Finding the pressure that gives CsRbPtCl6 (F-43m) a chosen volume per atom

At what pressure does the volume per atom of CsRbPtCl6 (F-43m) come to 26.02 Å³, within 0.40 Å³? I answered this with PBE calculations in Quantum ESPRESSO 7.5. Because the available runs cover just 0, 1.5, 3, 4.5 and 6 GPa, the question can only be answered to the resolution of these settings.

The search began with a run at 0 GPa, giving 31.19 Å³. It is known that pressure lowers the volume per atom. As the result up to this point was too high, this pointed towards 1.5 GPa, which gave 27.98 Å³. A straight line through the last two runs reaches the target at about 2.4 GPa. The nearest available setting is 3 GPa, which gives 26.16 Å³. The result is within the tolerance of the target, so the search finished after three runs.

The following table brings together all of the runs, listed in the order they were completed.

```json
[
  {"pressure (GPa)": 0, "volume per atom (Å³)": 31.19},
  {"pressure (GPa)": 1.5, "volume per atom (Å³)": 27.98},
  {"pressure (GPa)": 3, "volume per atom (Å³)": 26.16}
]
```